### Finding the biaxial strain in the (0001) plane that gives ZrHfN2 (R-3m) the wanted mean nearest-neighbour distance

At what biaxial strain in the (0001) plane does the mean nearest-neighbour distance of ZrHfN2 (R-3m) come to 2.2265 Å, within 0.0010 Å? This is settled by calculations with VASP 6.6.1 using PBEsol. Only the settings -2.25, -1.5, -0.75 and 0 % are accessible to the calculations, which restricts the comparison to these points.

At -1.5 %, the initial calculation yields 2.2328 Å. The result so far was too high, and since stretching a crystal usually moves its atoms apart, the next run used -2.25 %, which gave 2.2263 Å. The result is therefore close enough to the target, and the search concluded after two runs. Between the calculated settings, exactly 2.2265 Å would correspond to roughly -2.227 %.